The volume per atom of Ti2CN (R-3m) as a function of biaxial strain in the (0001) plane

Calculations with PBE, run in GPAW 26.7.0, were set up to find the biaxial strain in the (0001) plane at which the volume per atom of Ti2CN (R-3m) reached 9.99 Å³, give or take 0.03 Å³. Only a fixed set of settings was available for the simulations: 0, +1, +2 and +3 %.

The initial run was made at +3 % and gave 10.33 Å³. With the current value too high, the search drew on a basic fact: stretching a crystal usually gives it more volume. Following it, the next run was made at +2 % and gave 10.19 Å³. Fitting a straight line to the last two runs gave an estimate of about +0.6 %. The closest available setting was +1 %, and it yielded 10.04 Å³. Since the last step had not gone far enough, a run at 0 % followed. It gave 9.90 Å³. In the end the target of 9.99 Å³ was bracketed but not met. The results for the neighbouring settings 0 % and +1 % both fell outside the tolerance, with +1 % nearer at 10.04 Å³. Joining them with a straight line gave an estimate of about +0.6 % for the point where the target would be reached.